The question was which of 8 crystals that contain carbon has a band gap of 2.66 eV, within 0.06 eV. The band gap had to be calculated with PBE0 in the unnamed code for one candidate at a time. The structures were not relaxed in these calculations but had been relaxed with PBEsol before. The table below lists the mean atomic mass of each candidate, which was known beforehand:

| candidate | mean atomic mass (u) |
|---|---|
| Si4SnC5 (I-4m2) | 29.11 |
| Si6GeSn3C2 (P3) | 51.77 |
| Si2SnC (P31m) | 46.72 |
| Ge2CO6 (C222) | 28.14 |
| Al2TeC (R3m) | 48.39 |
| Si4GeC5 (I-4m2) | 24.50 |
| Si4PbC5 (I-4m2) | 37.96 |
| TiSi4C5 (I-4m2) | 22.03 |

To choose the next candidate, I relied on earlier results for crystals that contain carbon: those with a higher mean atomic mass mostly show a smaller band gap.

The first calculation, for Si4PbC5, gave 2.39 eV.

The result being too low, the next candidate was Ge2CO6, which has a lower mean atomic mass (28.14 u). It gave 6.20 eV.

To bring the value down, the next crystal needed a higher mean atomic mass. I took Si4SnC5, with 29.11 u, and the result was 2.64 eV.

This is the crystal I was looking for, so the search ends here.